# Screening of crystals of space group Cm by minimum direct gap

This search looked among 9 crystals of space group Cm for one with a minimum direct gap of 0.80 eV, within 0.04 eV, calculating one candidate after another with LDA in VASP 6.6.1. The structures used here came from an earlier relaxation with PBEsol.

For all candidates the mean atomic mass was known in advance:

```json
[
  {"candidate": "Zn3HgTe4", "mean atomic mass (u)": 113.4},
  {"candidate": "Zn2SeS", "mean atomic mass (u)": 60.4},
  {"candidate": "Si2Ge", "mean atomic mass (u)": 42.9},
  {"candidate": "LaScTa2O8", "mean atomic mass (u)": 56.1},
  {"candidate": "MgZn3Hg2S6", "mean atomic mass (u)": 67.8},
  {"candidate": "Zn3HgSe4", "mean atomic mass (u)": 89.1},
  {"candidate": "In5BP6", "mean atomic mass (u)": 64.2},
  {"candidate": "Cd4Te3Se", "mean atomic mass (u)": 113.9},
  {"candidate": "Zn3HgS4", "mean atomic mass (u)": 65.6}
]
```

The candidates were ordered using earlier results for crystals of space group Cm: in those, a higher mean atomic mass mostly meant a smaller minimum direct gap. For Zn3HgSe4, the first candidate, the minimum direct gap came out as 0.36 eV. Since the value fell short of the target, MgZn3Hg2S6, with its lower mean atomic mass of 67.8 u, was taken next, giving 0.81 eV. The crystal sought had been found, after two runs.